### Which share of Li replaced by Mg gives Li (bcc) the required density

The task is to find the share of Li replaced by Mg at which the density of Li (bcc) reaches 1.39 g/cm³, within 0.06 g/cm³. PET-MAD-S 1.6 calculations in UPET provide the answer. We can run calculations only at 0, 12.5, 62.5, 87.5 and 100 %.

A first calculation at 87.5 % returns 1.67 g/cm³. The value exceeds the target. A single run gives no direction, so we try 12.5 % next and get 0.72 g/cm³. A straight line through the last two runs reaches the target at about 65 %. The nearest available setting is 62.5 %, which gives 1.42 g/cm³. That meets the target of 1.39 g/cm³ within the tolerance, and the search stops.